This section determines the pressure at which Cu2O (Pn-3m) attains a density of 6.2 g/cm³, within 0.1 g/cm³, using revPBE calculations carried out in VASP 6.6.1. Calculations are available at 0, 2.5, 5 and 7.5 GPa and at no other settings.

At 0 GPa, the starting point, the result is 5.8 g/cm³.

So far the result is too low. It is known that pressure raises the density, and this points the search toward 5 GPa. The value there is 6.0 g/cm³.

That step was in the right direction, though too short. Going on to 7.5 GPa gives 6.2 g/cm³.

Here the result agrees with the target of 6.2 g/cm³ to within the tolerance, and the search closes after three runs.